This part records a search among 14 crystals that contain titanium for an elastic constant C44 of 104 GPa, within 5 GPa. Each candidate was calculated on its own with SevenNet-0 in SevenNet. Here are the candidates with their volume per atom, as found in earlier calculations:

```
candidate                  volume per atom (Å³)
TiCrC2 (R-3m)                             9.159
TiVCr2C2 (P4mm)                          10.569
Ti4CrFe2Pt (R3m)                         13.842
LaYTi2Se6 (Fm-3m)                        24.031
TiMoN2 (R-3m)                             9.598
HfTiTaCo9 (P4mm)                         12.174
TiNb2O6 (P-3m1)                          10.184
Ba3HfTi2O9 (P-3m1)                       13.670
Ti3Pb2S2 (R-3m)                          20.470
TiFeSb (half-Heusler)                    17.209
BaTiO3 (cubic perovskite)                13.143
TiNbN2 (P-6m2)                           10.489
Zr2Ti2VN5 (R-3m)                         10.631
TiFe2BiO6 (R3)                           12.052
```

Among crystals that contain titanium, the earlier calculations mostly pair a larger volume per atom with a lower elastic constant C44. I applied this rule only to crystals that contain titanium when choosing the next candidate. The search began with Ti3Pb2S2, which gave an elastic constant C44 of 27 GPa. The value lies below the target, so I went on to BaTiO3, whose volume per atom is smaller (13.143 Å³). It gave 108 GPa. The value is close enough to 104 GPa, so this crystal is the one I wanted, found after two runs.